Adjusting biaxial strain in the (0001) plane to reach a target density for Sc2InN3 (P-3m1)

The aim is to find the biaxial strain in the (0001) plane at which the density of Sc2InN3 (P-3m1) reaches 5.629 g/cm³, within 0.008 g/cm³. This is determined with CHGNet 0.3.0 calculations in the chgnet package. Runs are available at 0, +1, +2 and +3 % and at no intermediate or further settings.

Starting at +2 %, the calculated value is 5.585 g/cm³. Because stretching a crystal usually lowers its density, a value that is too low indicates which side to search. The next setting was 0 %, and the result was 5.689 g/cm³. Drawing a straight line through the last two points puts the target near +1.2 %. The run at +1 %, the nearest available setting, gives 5.632 g/cm³. This is within the tolerance, so the search ends after three runs.

The table below records each of the runs described above in the sequence in which they were carried out.

| strain (%) | density (g/cm³) |
|---|---|
| 2 | 5.585 |
| 0 | 5.689 |
| 1 | 5.632 |